**Screening films with (001) faces that contain germanium for a target density of states near the Fermi level**

The goal is a density of states near the Fermi level of 0.544 states/eV per atom, with a tolerance of 0.020 states/eV per atom. We go through 9 films with (001) faces that contain germanium one at a time and calculate the density of states near the Fermi level with PBE in Quantum ESPRESSO.

The following table lists the mean nearest-neighbour distance for each candidate, taken from earlier calculations.

| candidate | crystal structure | film | mean nearest-neighbour distance (Å) |
|---|---|---|---|
| PdGe(001) | Pnma | 9.5 Å | 2.521 |
| HfVGe(001) | – | 7 Å, Ge at the surface | 2.649 |
| Ge3Se2O4(001) | – | 9 Å, Se at the surface | 1.973 |
| TiSiGe(001) | C2/c | 4.3 Å | 2.528 |
| Ni3Si2Ge(001) | Pmmn | 4.8 Å | 2.319 |
| Ge3Te2O4(001) | – | 9 Å, Te at the surface | 2.132 |
| Ni2SiGe(001) | P2_1/m | 17.3 Å | 2.313 |
| Ge3S2O4(001) | – | 9 Å, S at the surface | 1.917 |
| Ta2NbGe6(001) | C222 | 20.4 Å | 2.639 |

Earlier results for films with (001) faces that contain germanium show that those with a larger mean nearest-neighbour distance mostly have a higher density of states near the Fermi level. This guides the choice of the next candidate. The first candidate is Ni3Si2Ge(001), with a density of states near the Fermi level of 0.490 states/eV per atom. Since the value is too low, the next choice is PdGe(001), with a larger mean nearest-neighbour distance of 2.521 Å. The calculation returns 0.512 states/eV per atom. The result lies below the target. We move to a larger mean nearest-neighbour distance and take TiSiGe(001) (2.528 Å), which yields 0.751 states/eV per atom. Based on the completed runs and the rule that guides the search, the wanted crystal should show mean nearest-neighbour distance between 2.521 Å and 2.528 Å. None of the untried candidates lies in that window, so the search closes here. The nearest value belongs to PdGe(001), which gives 0.512 states/eV per atom.